**Setting the biaxial strain in the (001) plane so that Ta2O5 (C2/c) has the required volume per atom**

Task: determine the biaxial strain in the (001) plane for which the volume per atom of Ta2O5 (C2/c) equals 12.20 Å³ to within 0.03 Å³, using r2SCAN calculations in VASP. We may carry out runs at -1.2, 0, +1.2 and +2.4 % and at no intermediate or additional settings.

Starting at 0 %, the calculation gives 12.03 Å³. The current result is too low. Given that stretching a crystal usually gives it more volume, +1.2 % is the sensible next choice, and it yields 12.21 Å³. That is close enough to the target, so we stop here. Exactly 12.20 Å³ corresponds, by interpolation, to about +1.13 %.